Data for crystals of space group P4/mmm: locating a given heat capacity at 300 K

Among 10 crystals of space group P4/mmm, one with a heat capacity at 300 K of 23.8 J/(K·mol of atoms) is wanted, to within 0.2 J/(K·mol of atoms). The heat capacity at 300 K is obtained for each candidate in turn with PET-OMAD-S, using UPET. For each candidate, the mean nearest-neighbour distance is already known from previous calculations and is tabulated below.

```
candidate	mean nearest-neighbour distance (Å)
Ca2SeS	2.8765
Ca2TeSe	3.0483
Ti2RuMo	2.6590
MgZnO2	2.1156
HfTiC2	2.2313
LiScPd2	2.7232
Ti2CN	2.1213
TaW2Mo	2.7505
Ba2TeSe	3.3839
Sr2TeSe	3.2100
```

Earlier results for crystals of space group P4/mmm show that those with a larger mean nearest-neighbour distance mostly have a higher heat capacity at 300 K. This trend, which holds for crystals of space group P4/mmm, guides the choice of candidates.

The first calculation, for Ti2RuMo, yields 23.3 J/(K·mol of atoms).

That falls short, so the next candidate is LiScPd2, with a larger mean nearest-neighbour distance of 2.7232 Å. The calculation gives 23.2 J/(K·mol of atoms).

The value for LiScPd2 departs from the target, contrary to expectation from its mean nearest-neighbour distance. Other factors play a part, and the search proceeds. Since the result falls short of the target, TaW2Mo is chosen next for its larger mean nearest-neighbour distance of 2.7505 Å. Its value is 23.8 J/(K·mol of atoms).

The crystal sought has therefore been found, after three runs.